The question is which of 13 crystals that contain gallium reaches a maximum zone-centre phonon frequency without LO shift of 333.73 cm⁻¹, within 30.00 cm⁻¹. Each candidate is calculated in turn, with PET-OMAD-S in UPET 0.3.1. Known mean atomic mass of the candidates:

| candidate | structure | mean atomic mass (u) |
|---|---|---|
| YGa2N3 | I-4m2 | 45 |
| SrGaSb | R3 | 93 |
| Ga5Sb4As | R3m | 91 |
| AlGaAu2S4 | I-4 | 77 |
| ScGaNi2 | Heusler | 58 |
| GaBSbAs | P3m1 | 69 |
| Al2GaSbAs2 | I-4m2 | 66 |
| ScGaAg2 | Heusler | 83 |
| Al3Ga3WO12 | R3 | 35 |
| AlGa3SbP3 | R3m | 56 |
| RbGaSbH | P3m1 | 69 |
| BaAlGa | P-6m2 | 78 |
| LiGa | Fd-3m | 38 |

Earlier results for crystals that contain gallium show a trend. Those with a higher mean atomic mass mostly have a lower maximum zone-centre phonon frequency without LO shift. This guides the choice of candidates. The first candidate, Al3Ga3WO12, gives 859.94 cm⁻¹. Above the target. Next candidate: Al2GaSbAs2, with a higher mean atomic mass of 66 u. Result: 353.93 cm⁻¹. This is the crystal we were looking for. No further candidate is needed.